### A crystal of required effective electron mass, sought among crystals of space group Cm that contain sulfur

Which of 11 crystals of space group Cm that contain sulfur has an effective electron mass of 0.15 mₑ, within 0.01 mₑ? The effective electron mass is calculated for one candidate at a time with HSE06 in VASP 6.6.1. Earlier calculations give the band gap of every candidate, as set out in the following table.

```json
[
  {"candidate": "Au2HgSiTe3S", "band gap (eV)": 0.84},
  {"candidate": "Ga4Te2Se3S", "band gap (eV)": 2.62},
  {"candidate": "Ag2HgSiTe3S", "band gap (eV)": 1.12},
  {"candidate": "Cu2HgSiTe3S", "band gap (eV)": 0.92},
  {"candidate": "ZnIn2SeS3", "band gap (eV)": 2.26},
  {"candidate": "Al3GaTe2S4", "band gap (eV)": 2.91},
  {"candidate": "Na4TiZn2SnSe6S2", "band gap (eV)": 1.63},
  {"candidate": "GaAgHg2SeS3", "band gap (eV)": 1.05},
  {"candidate": "Na2ZnSnSe3S", "band gap (eV)": 1.37},
  {"candidate": "GaAgHg2Se3S", "band gap (eV)": 0.73},
  {"candidate": "Cu2HgSnSeS3", "band gap (eV)": 0.76}
]
```

The choice is guided by earlier results for crystals of space group Cm that contain sulfur, in which a larger band gap is mostly accompanied by a larger effective electron mass. The first candidate is Ga4Te2Se3S, with an effective electron mass of 0.38 mₑ. With the result above the target, Cu2HgSiTe3S follows, having a band gap of 0.92 eV, which is smaller. Its result is 0.19 mₑ. The result exceeds the target. The next candidate is therefore GaAgHg2Se3S, whose band gap is smaller at 0.73 eV, and it yields 0.07 mₑ. The straight line through the two most recent results meets the target at a band gap of about 0.86 eV. Nearest of the rest is Au2HgSiTe3S, at 0.84 eV, with a result of 0.15 mₑ. The result falls within the tolerance of the target, so this is the crystal being sought.